The aim is to find the share of In replaced by Ga at which the mean nearest-neighbour distance of ScInN2 (R-3m) reaches 2.1614 Å, to within 0.0030 Å. This is determined from calculations with PBEsol in the unnamed code. Runs can be carried out at 0, 33.3, 66.7 and 100 %, and nowhere in between.

Starting at 33.3 %, the result is 2.2125 Å.

This lies above the target. To establish the direction, a second run is carried out at 100 %, which gives 2.1608 Å.

As this is within the tolerance around the target, the search ends.

An interpolation between the runs puts the point of exactly 2.1614 Å at roughly 99.2 %.